# Determination of the pressure at which CdGeAsN (P3m1) attains a target mean nearest-neighbour distance

Calculations with PBEsol in SIESTA 5.4.2 were used to find the pressure that brings the mean nearest-neighbour distance of CdGeAsN (P3m1) to 2.100 Å within 0.001 Å. The computed settings are restricted to 0, 1, 2 and 3 GPa.

Starting at 0 GPa, the calculation gives 2.105 Å.
The value obtained so far is too high, and pressure usually brings the atoms closer together. The search therefore moved to 1 GPa, where the result is 2.099 Å.
This is within the tolerance, and the search ends after two runs.
The setting that would give exactly 2.100 Å, interpolated between the runs, is about 0.83 GPa.